We want to find the biaxial strain in the (0001) plane at which GaBP2 (R3m) has a mean nearest-neighbour distance of 2.056 Å, to within 0.002 Å, using LAK calculations in VASP 6.6.1. Calculations are available only at the following settings: -4.5, -3, -1.5 and 0 %.

The search opens with a run at 0 %, which gives 2.091 Å. With the result too high, we can rely on a simple physical fact: stretching a crystal usually moves its atoms apart. The setting that this suggests next is −1.5 %, and it gives 2.080 Å. A straight line through the last two runs reaches the target at about −4.8 %. The nearest available setting is −4.5 %, which gives 2.056 Å. This is close enough to 2.056 Å to end the search, which took three runs in total.